For LiTaO3 (Cmcm), the biaxial strain in the (100) plane was sought at which the band gap equalled 4.241 eV to within 0.006 eV. The runs used r2SCAN in VASP. Before these calculations, the structures had been relaxed with PBEsol. The workflow allowed runs at -3, -2, -1 and 0 % and at no other settings.

Starting at 0 %, the calculated value was 4.196 eV. A value that was too low came from the first run, which had used the setting at the end of the range. The search therefore continued with -1 % on the only side left, and this run gave 4.225 eV. A linear estimate from the last two runs put the target at about -1.6 %, so the next run was made at the nearest available setting, -2 %. It gave 4.255 eV. The target of 4.241 eV fell between the results of -2 % and -1 %, two neighbouring settings, and neither result was within the tolerance. The search therefore ended without a match. Of the two, -2 % came closest, with 4.255 eV. Interpolating linearly between the two results gave an estimate of about -1.5 % for the target.